Which of the crystals that contain nickel has the wanted density

Target density: 5.992 g/cm³, within 0.300 g/cm³. Candidates: 14 crystals that contain nickel. Calculated one by one, PET-OMat-S, UPET 0.3.1. Known mean atomic mass for each candidate:

| candidate | mean atomic mass (u) |
|---|---|
| Ni8PI (P-4) | 63 |
| CoNi2Ru (R-3m) | 69 |
| Al6Co2Ni3Cu (Cm) | 43 |
| FeNiC2O6 (R-3) | 23 |
| ZnNiCuAu (F-43m) | 96 |
| Nb3Co6NiW3 (Cm) | 96 |
| LaNiBi (half-Heusler) | 136 |
| MnFe2Ni4Pt (Pmm2) | 75 |
| Zr2InNi2 (P4/mbm) | 83 |
| ZrNi (Cmcm) | 75 |
| Zn5NiO6 (P3m1) | 40 |
| Mn6NiPt5 (Pmmm) | 114 |
| Ni4HCl (P2/m) | 45 |
| ZnBe2Al2Ni (Pm) | 33 |

Among crystals that contain nickel, earlier results link a higher mean atomic mass to a higher density in most cases. The choice follows this. Zn5NiO6 first. Result: 5.390 g/cm³. Too low a result points to a higher mean atomic mass, and Al6Co2Ni3Cu, at 43 u, is calculated next, yielding 5.949 g/cm³. So this crystal meets the target of 5.992 g/cm³. Search finished after two runs.